# Tuning the uniaxial stress of NbAlO4 (C2/m) by strain along [001] under uniaxial stress

The uniaxial stress of NbAlO4 (C2/m) is to reach 2.41 GPa, within 0.30 GPa, by choice of the strain along [001] under uniaxial stress. Runs use PBEsol in Quantum ESPRESSO. The available settings are limited to -1, -0.5, +0.5 and +1 %.

Starting at +0.5 % gives 1.23 GPa.

So far the result is too low, and because more stretching needs more tensile stress, the search moves to +1 %: 2.44 GPa.

This is within the tolerance. The search is complete after two runs.

By interpolation, exactly 2.41 GPa corresponds to about +0.988 %.